## Determination of the strain along [100] under uniaxial stress that gives BaFe2S4 (I4/m) a specified transverse strain

The task is to determine the strain along [100] under uniaxial stress at which the transverse strain of BaFe2S4 (I4/m) reaches −0.50 %, within 0.06 %. This is addressed by calculations with PBE in VASP. Calculations are available only at the following settings: -2, -1, +1 and +2 %.

The starting point is +1 %. The result there is −0.32 %. At this stage the result is too high. It is known that a crystal that is stretched in one direction usually shrinks across it. The search therefore moves to +2 %, where the value is −0.62 %. No setting is found. The target of −0.50 % falls between the results of +1 % and +2 %, which are adjacent settings, and neither is within the tolerance. The result for +2 %, −0.62 %, is the closer of the two. Linear interpolation gives about +1.6 % as the setting that would meet the target.